At which biaxial strain in the (001) plane does the volume per atom of ZrTiSiGe (Pm) reach 16.63 Å³, within 0.03 Å³? This is answered with PET-OMAD-S calculations in UPET. The accessible settings are limited to -1.5, -0.75, 0, +0.75 and +1.5 %, and no intermediate values can be run.

A first run at 0 % yields 16.48 Å³. Because stretching a crystal usually gives it more volume, a value that is too low indicates which side to search next. The choice is +1.5 %, giving 16.76 Å³. A straight line through the last two runs reaches the target at about +0.80 %. The nearest available setting is +0.75 %, which gives 16.62 Å³. The target of 16.63 Å³ is met at +0.75 %, with 16.62 Å³, after three runs.

The table below gives every run from this study in the order it was carried out.

```
strain (%)  volume per atom (Å³)
0                          16.48
1.5                        16.76
0.75                       16.62
```